For SnF2 (P4_12_12), the aim is a mean nearest-neighbour distance of 2.0480 Å, within 0.0100 Å, by adjusting the share of Sn replaced by Ge. Each run is calculated with PBE in CP2K 2026.2. Calculations are available only at 0, 25, 50 and 75 %.

The search starts at 75 %, which gives 1.9702 Å. The value from the first run, made at an extreme setting, lies below the target. With the search thus confined to one side, 25 % follows and gives 2.1112 Å. Drawn through the last two runs, a straight line meets the target at about 47 %. The next run is at 50 %, the nearest setting, and gives 2.0538 Å. The result meets the target of 2.0480 Å within the tolerance, so the search stops here.